**Search over biaxial strain in the (001) plane for a target mean nearest-neighbour distance in TiW4 (Fmmm)**

For TiW4 (Fmmm), runs with EAM in LAMMPS 22 Jul 2025 search for the biaxial strain in the (001) plane that brings the mean nearest-neighbour distance to 2.7288 Å, within 0.0004 Å. At settings other than -1.6, -0.8, 0, +0.8 and +1.6 %, no runs can be done.

The search begins at 0 %, with a result of 2.7299 Å. The value so far is too high. Since stretching a crystal usually moves its atoms apart, the next run moves to -0.8 %, which gives 2.7288 Å. The target of 2.7288 Å is met within the tolerance, and the search is complete after two runs.